The question is which biaxial strain in the (0001) plane brings the volume per atom of GeSnSeS (R3m) to 22.73 Å³, within 0.04 Å³. Calculations with LDA in CP2K 2026.2 answer it. The set of possible settings is limited to -2, -1, 0, +1 and +2 %.

Starting at 0 % yields 22.34 Å³.

The value so far is too low. It is known that stretching a crystal usually gives it more volume. This points to +2 %. The run there gave 22.70 Å³.

This is close enough to 22.73 Å³. The search is complete.